**Selection of a crystal from crystals of space group P1 that contain indium by its Debye temperature**

Among 8 crystals of space group P1 that contain indium, one with a Debye temperature of 167.4 K (within 9.0 K) is sought. Candidates are calculated one after the other with MACE-MPA-0 in MACE 0.3.16.

The following table lists the previously calculated mean nearest-neighbour distance of each candidate.

```
candidate	mean nearest-neighbour distance (Å)
AlIn5WO12	1.996
In4AsPO10	1.839
YAl6InO12	1.838
Al3GaIn2N6	1.953
Sc2Al4GaInO12	1.839
Y4Sc2AlInN8	2.183
Al5InWO12	1.907
ZnAl6In3	2.772
```

Among crystals of space group P1 that contain indium, Debye temperature mostly falls as mean nearest-neighbour distance rises according to earlier results. This trend was used to pick the next candidate.

For Al5InWO12, taken as the first candidate, 591.6 K is obtained. As the result is above the target, ZnAl6In3 was chosen next for its larger mean nearest-neighbour distance (2.772 Å). This gives 169.5 K. This crystal meets the tolerance and is the one that was looked for.